## Searching crystals that contain phosphorus for a wanted band gap

In this exercise, the band gap of 10 crystals that contain phosphorus is calculated one at a time with GLLB-SC in GPAW until one comes within 0.080 eV of 0.735 eV. Structures were not relaxed with the method used here but earlier, with PBE.

Known in advance is the mean atomic mass of each candidate, as listed here:

| candidate | structure | mean atomic mass (u) |
|---|---|---|
| AuSn2PO6 | Pmm2 | 56.1 |
| GaAlP2 | Pmn2_1 | 39.7 |
| GaIn5P6 | P31m | 69.1 |
| GaBSbP | I2_12_12_1 | 58.3 |
| AlB2P3 | P3m1 | 23.6 |
| AlGa6InP8 | Pm | 50.5 |
| ZnSnAsP | Cc | 72.5 |
| Al4Ga2Sb4AsP | P3m1 | 70.0 |
| AlP | zinc blende | 29.0 |
| Al2AsP | Cm | 40.0 |

The choice is guided by earlier results for crystals that contain phosphorus, where a smaller band gap is mostly found together with a higher mean atomic mass.

Starting with AlGa6InP8, the result is 2.254 eV. Too high. A higher mean atomic mass is needed, so ZnSnAsP (72.5 u) is next, giving 0.636 eV. A straight line through the last two results puts the target at a mean atomic mass of about 71.2 u. Among the candidates left, Al4Ga2Sb4AsP comes nearest (70.0 u), and it gives 0.760 eV. Since the result lies within the tolerance, the search is over and this crystal is the one sought.